## Matching a wanted refractive index within a set of crystals that contain hafnium

This search looks among 8 crystals that contain hafnium for one with a refractive index of 2.241, within 0.010. Candidates are calculated one by one with PBEsol in VASP 6.6.1. The table below shows the band gap for each candidate. The values come from earlier calculations.

| candidate | structure | band gap (eV) |
|---|---|---|
| HfSi2SnO8 | Immm | 2.52 |
| CaHfO3 | cubic perovskite | 3.63 |
| ZrHf2TiO8 | I-42m | 3.35 |
| HfTiGe2O8 | C2/m | 1.44 |
| HfGe3O8 | Cmmm | 1.87 |
| HfCdO3 | R3c | 2.42 |
| ZrHfSiO6 | P1 | 4.73 |
| CeHf3O8 | Pm-3m | 2.14 |

Earlier results for crystals that contain hafnium show a trend. Those with a larger band gap mostly have a lower refractive index. We use this to guide the choice.

We start with ZrHfSiO6, which gives 1.643.

The result is below the target. The next choice is CeHf3O8, with a smaller band gap of 2.14 eV. It gives 2.445.

A straight line through the last two results puts the target at a band gap of about 2.80 eV. Of the candidates left, HfSi2SnO8 comes nearest, with 2.52 eV. It gives 2.051.

A straight line through the last two points suggests a band gap of about 2.34 eV. The candidate left that comes nearest is HfCdO3, with 2.42 eV. It gives 2.236.

This crystal meets the target. The search took four runs.